Finding the biaxial strain in the (100) plane that gives MgTiCu2O4 (C2/m) a set volume per atom

For MgTiCu2O4 (C2/m), the biaxial strain in the (100) plane that gives a volume per atom of 11.34 Å³, within 0.03 Å³, is sought with PET-MAD-S 1.6 calculations in UPET. The search is limited to runs at 0, +1, +2 and +3 %.

At +1 %, the result is 11.53 Å³.

The value so far is too high. Since stretching a crystal usually gives it more volume, the next run uses 0 %, which gives 11.35 Å³.

That meets the target of 11.34 Å³ within tolerance. The search stops here, after two runs.